For W2SeS3 (Cm), we looked for the pressure at which the mean nearest-neighbour distance was 2.427 Å, give or take 0.001 Å. We ran PBE+D3(BJ) in the unnamed code at one setting after another. We restricted ourselves to 0, 1, 2, 3 and 4 GPa, because no calculations could be carried out at any other setting.

At 4 GPa, the first calculation gave 2.415 Å.
We were too low at this stage. Since pressure usually brings the atoms closer together, we moved to 2 GPa, on the side that should correct this. That run gave 2.421 Å.
We drew a straight line through the last two results. It crossed the target at about 0.0 GPa, so we ran the nearest available setting, 0 GPa, and got 2.427 Å.
This was within the tolerance, so the search stopped here.